# Searching crystals that contain silver for a chosen Drude plasma energy

We're looking among 9 crystals that contain silver for one with a Drude plasma energy of 6.01 eV, give or take 0.10 eV. Each candidate is calculated with PBEsol in the unnamed code, one after the other.

The table below lists the Fermi velocity for every candidate, taken from earlier calculations.

```
candidate,structure,mean Fermi velocity (×10⁵ m/s)
TiAgPt2,P-6m2,4.459
AgPtW2,Pmm2,4.042
TiGa2Ag,P-6m2,3.724
NiCu2Ag,P4/mmm,4.753
InAgAu2,I-4m2,10.905
AgRu,R-3m,3.729
CdAg2Au,P-3m1,11.368
Ag3Pd,Cu3Au type,8.874
Ti2CuAg,P3m1,2.038
```

We can lean on what is known for crystals that contain silver. There, those with a higher Fermi velocity have mostly shown a higher Drude plasma energy, and this guides the choice.

1. The first candidate is InAgAu2, which gives 7.52 eV.
2. The value is above the target, so we move to Ag3Pd, with its lower Fermi velocity of 8.874 ×10⁵ m/s. It gives 7.30 eV.
3. We're over the target, so the next candidate should have a lower Fermi velocity. TiAgPt2 has 4.459 ×10⁵ m/s, and it comes out at 5.98 eV.

This result falls within the tolerance, which makes this crystal the one being looked for.